# Finding the share of Ge replaced by Si that gives Ge3N4 (I-43d) the wanted volume per atom

The aim is to locate the share of Ge replaced by Si for which Ge3N4 (I-43d) has a volume per atom of 9.630 Å³, accurate to 0.090 Å³, and UPET 0.3.1 calculations at the PET-OMat-S+D3(BJ) level serve this purpose. It should be kept in mind that the available settings are limited to 0, 16.7, 50, 83.3 and 100 %.

The search begins at 16.7 %, where the result is 11.105 Å³. Being too high, the value calls for a second run to find the direction, and at 83.3 % this yields 9.877 Å³.

Linear estimation from the two most recent results places the target near 97 %. The closest setting on offer is 100 %, where the result is 9.588 Å³. Since this meets the target of 9.630 Å³ within the tolerance, the search ended here, having required three runs in all.